We look for a crystal among 8 crystals that contain bromine with an effective hole mass of 1.07 mₑ, to within 0.04 mₑ. Each run covers one candidate, with PBE in GPAW. Relaxation of the structures was done earlier, with r2SCAN. Earlier calculations give the following band gap for the candidates:

```
candidate  structure  band gap (eV)
Cu2AgBr3        Cmcm           0.77
PbBrCl        P4/nmm           2.52
TlBr            Cmcm           2.08
CsCu2Br3        Cmcm           1.47
SnPbBr2F2       P4mm           2.08
NaBrO3           R3m           3.52
LiBrO3           R3m           3.82
TlCu2Br3        Cmcm           1.81
```

Among crystals that contain bromine, a larger band gap has mostly gone with a smaller effective hole mass in earlier results, and the choice follows this.

1. Cu2AgBr3 comes first and gives 8.16 mₑ.
2. Too high. We move to a larger band gap and take LiBrO3 (3.82 eV), which gives 1.09 mₑ.

With the target, 1.07 mₑ, met, this is the crystal sought. The search ends after two runs.